Aim of this series: pick out, from 12 crystals with the fcc structure, a crystal with a Young's modulus of 116.4 GPa within 20.0 GPa, calculating one candidate at a time with PET-OMat-S in UPET 0.3.1. The volume per atom of each candidate was already known from earlier calculations:

```
candidate,volume per atom (Å³)
Ir,14.5
Er,30.4
Sr,54.9
Pt,15.6
Sc,24.7
Al,16.4
Ag,17.9
Re,15.1
Ni,10.8
Fe,10.3
Li,20.1
Y,32.3
```

For crystals with the fcc structure, earlier results showed volume per atom and Young's modulus moving in opposite directions: where the volume per atom was larger, the Young's modulus was mostly lower. The candidates were chosen accordingly.

The search began with Ni. Result: 242.9 GPa. To bring the value down toward the target, a larger volume per atom was tried: Li, at 20.1 Å³, which gave 16.5 GPa. Linear estimate from the last two results: target at a volume per atom of about 16.0 Å³. Closest remaining candidate was Al (16.4 Å³). Result: 72.2 GPa. From a straight line through the last two points, the target lay at a volume per atom of about 13.5 Å³. Ir, at 14.5 Å³, was the closest match left, and it gave 529.8 GPa. The last result was above the target. Next was Pt, chosen for its larger volume per atom of 15.6 Å³, and it gave 130.2 GPa. The value fell within the tolerance, so the search ended with this crystal.